Goal: a band gap of 1.78 eV (tolerance 0.20 eV) among 11 crystals that contain silicon. Method: HSE06 in VASP 6.6.1, one candidate per run. Before these calculations, I relaxed all structures with r2SCAN.

The candidates and their known mean atomic mass are as follows.

| candidate | structure | mean atomic mass (u) |
|---|---|---|
| SiS2 | P3_221 | 30.7 |
| Si7Ge | P-43m | 33.7 |
| Cd2SiGeAsP3 | P1 | 61.7 |
| SiGe3C4 | P-43m | 36.8 |
| Cd3SiO | Imma | 76.3 |
| TlSiP | R3m | 87.8 |
| TiSi2 | Fddd | 34.7 |
| SiO2 | C2/m | 20.0 |
| TiSi3O8 | P3m1 | 21.7 |
| Si3Sn | P3m1 | 50.7 |
| MgSiSe3 | R-3 | 57.9 |

To choose among the candidates, I rely on earlier results for crystals that contain silicon, which show that those with a higher mean atomic mass mostly have a smaller band gap.

Starting candidate: SiO2, result 8.00 eV. To bring the value down, I picked Cd3SiO, with a higher mean atomic mass (76.3 u), and got 0.00 eV. A straight line through the last two results puts the target at a mean atomic mass of about 63.8 u. Of the remaining candidates, Cd2SiGeAsP3 comes nearest (61.7 u), and it gave 1.89 eV. This crystal is the one I was looking for.